Among 15 films that contain aluminium, a crystal with a band gap of 0.82 eV within 0.07 eV is sought. The candidates are calculated one after another with PBEsol in VASP. For each candidate, the mean nearest-neighbour distance obtained in earlier calculations is given in the table below.

```
candidate             crystal structure                    film  mean nearest-neighbour distance (Å)
AlGa2N3(11-20)                     P3m1                   7.9 Å                                 1.87
Al2PN(11-20)                        R3m                   5.2 Å                                 1.97
AlAgO2(010)                      Pna2_1                   3.4 Å                                 1.82
Al2Ga2In2Sb3As3(100)                  –  8 Å, Sb at the surface                                 2.52
Ti2AlCu(110)                       Pmmm                   9.2 Å                                 2.61
ZrAlC2(110)                      P4/mmm                   6.8 Å                                 2.16
Al4SbAs3(010)                        Cm                  10.3 Å                                 2.47
TiNbAl6(010)                       C2/m                   9.5 Å                                 2.69
Al2Ni(11-20)                      P-3m1                   8.3 Å                                 2.40
Al5InAs6(010)                        Cm                  18.3 Å                                 2.46
ScAlGaN3(010)                      Imm2                   4.3 Å                                 2.07
AlBSb2(11-20)                       R3m                   8.0 Å                                 2.36
Sc2Al(10-10)                   P6_3/mmc                  12.6 Å                                 2.85
Al2SbAs(11-20)                     P3m1                   8.4 Å                                 2.49
CaAlCuSb2(11-20)                   P3m1                   8.8 Å                                 2.69
```

The choice of candidates was guided by earlier results for films that contain aluminium, according to which those with a larger mean nearest-neighbour distance mostly show a smaller band gap.

A value of 1.64 eV is found for the first candidate, AlAgO2(010).

To lower the result, a crystal with a larger mean nearest-neighbour distance is selected: ZrAlC2(110) (2.16 Å). Its calculation yields 0.00 eV.

A straight line through the last two results places the target at a mean nearest-neighbour distance of about 1.99 Å. Of the remaining candidates, Al2PN(11-20) comes nearest (1.97 Å) and gives 0.78 eV.

The target of 0.82 eV is reached within the tolerance, and the search was completed after three runs with this crystal.